# Search over the biaxial strain in the (0001) plane for a target density of TiAl2CoNi2 (P3m1)

The aim of this part was to find the biaxial strain in the (0001) plane at which the density of TiAl2CoNi2 (P3m1) reached 6.18 g/cm³, within 0.01 g/cm³. To answer this, calculations were run with WC in GPAW 26.7.0. Calculations could be done only for the settings 0, +1, +2 and +3 %, and no values between or beyond these were available.

The first run, at +1 %, gave 6.27 g/cm³. At this point the value was too high. From physics, stretching a crystal usually lowers its density. Following this, +3 % was run next and gave 6.09 g/cm³. From a straight line through the two most recent runs, the target lay at about +2.0 %. The next run was made at +2 %, the nearest available setting, and gave 6.18 g/cm³. As this was close enough to 6.18 g/cm³, the search was finished.